Searching crystals that contain rhenium for a target formation energy

Which of these 9 crystals that contain rhenium reaches a formation energy of -0.402 eV/atom, to within 0.020 eV/atom? To find out, we run r2SCAN+D3(BJ) calculations in GPAW, one crystal after another. The table below lists the mean atomic mass of each candidate, which is already known.

\begin{tabular}{lrr}
\hline
candidate & structure & mean atomic mass (u) \\
\hline
TaReMo2S8 & P2/m & 67.96 \\
VReMo2S8 & Pmm2 & 57.13 \\
NbRe3Se3S5 & P3m1 & 87.40 \\
ReMoSe2S2 & P3m1 & 84.04 \\
ReWS4 & P-3m1 & 83.05 \\
Re2W2SeS7 & Pm & 86.96 \\
TiNbReWS8 & Pmm2 & 63.94 \\
ReSeS & Pm & 99.08 \\
ReTeSe & P6\_3mc & 130.93 \\
\hline
\end{tabular}

In earlier results for crystals that contain rhenium, the formation energy was mostly higher where the mean atomic mass was higher. We use that to pick the next candidate.

1. Our first calculation is for TaReMo2S8, with a result of -0.798 eV/atom.
2. Below target. Going to a higher mean atomic mass, we calculate ReSeS (99.08 u) and get -0.400 eV/atom.

The result lies within the tolerance, which makes this crystal the answer.